Reaching a chosen mean nearest-neighbour distance in SiO2 (Fd-3m) by adjusting strain along [111] under uniaxial stress

Calculations with MACE-MPA-0 in MACE 0.3.16 are used to determine the strain along [111] under uniaxial stress at which the mean nearest-neighbour distance of SiO2 (Fd-3m) comes to 1.6151 Å, within a tolerance of 0.0005 Å. Runs can be made at 0, +1.5, +3 and +4.5 %, but not at values in between or beyond these.

The search opens with a run at +4.5 %, and the result is 1.6251 Å. The result up to this point is too high. It is known that stretching a crystal usually moves its atoms apart, so the setting has to be shifted accordingly, and with +1.5 % the calculation gives 1.6180 Å.

Drawing a straight line through the two latest results, we expect the target near +0.3 %. We therefore run at 0 %, the closest setting available, and obtain 1.6149 Å. This meets the target of 1.6151 Å within the tolerance, and so the search is finished.